The question was at which share of Cs replaced by Rb the Poisson's ratio of CsF (rock salt) came to 0.309, within 0.001. This was answered by PBEsol calculations in VASP. Runs were possible only at 0, 25, 50, 75 and 100 %.

The series began at 75 %, with a result of 0.296. Since the value was too low and one run gave no direction, the next run was placed at 100 %. Result: 0.287. A linear estimate placed the target at about 39 %. The run was made at 50 % instead, as the nearest possible setting, and gave 0.303. A straight line through the last two runs reached the target at about 31 %. The nearest available setting was 25 %, which gave 0.309. The result lay within the tolerance, so the search stopped there.

The runs were as follows, in the order they were done.

```
share replaced (%)  Poisson's ratio
75                            0.296
100                           0.287
50                            0.303
25                            0.309
```